Here is the question. At which pressure does the change in volume per atom of Ag (fcc) reach −4.884 %, within 0.300 %? We answer it with EAM calculations in LAMMPS. Nothing between the listed points is computed. The available settings are 3, 6, 9 and 12 GPa.

We start at 9 GPa. The result is −7.016 %. The value is below the target. We do not yet know the direction, so the next run is at 6 GPa. That gives −4.981 %. This is close enough to −4.884 %. We are done, after two runs.